The band gap is to be calculated with RPBE in GPAW 26.7.0, one crystal at a time, until one of 9 crystals that contain nitrogen is found with a value of 0.88 eV, within 0.10 eV.

Earlier calculations give the mean nearest-neighbour distance for every candidate, as the following table shows.

| candidate | structure | mean nearest-neighbour distance (Å) |
|---|---|---|
| TiN | rock salt | 2.14 |
| ScAlN2 | P3m1 | 1.97 |
| AlGa2N3 | I-4m2 | 1.96 |
| HfCrN2 | P4/mmm | 2.21 |
| Y3AlN4 | P-43m | 2.11 |
| GaAlN2 | Pmn2_1 | 1.93 |
| InN | wurtzite | 2.20 |
| Y2GaN3 | P3m1 | 2.15 |
| GaInN2 | R-3m | 2.23 |

Earlier results for crystals that contain nitrogen show that those with a larger mean nearest-neighbour distance mostly have a smaller band gap. This guides the choice of the next candidate. The first candidate is ScAlN2, with a band gap of 3.07 eV. The value is too high. We move to a larger mean nearest-neighbour distance and take InN (2.20 Å), which gives 0.00 eV. A linear estimate from the last two results places the target near a mean nearest-neighbour distance of 2.13 Å. The closest remaining candidate is TiN, with 2.14 Å, which yields 0.00 eV. Because the last result falls short of the target, Y3AlN4 is taken next for its smaller mean nearest-neighbour distance of 2.11 Å. Its result is 0.78 eV. The result matches the target of 0.88 eV within the tolerance, and this crystal is the one sought. The search ends after four runs.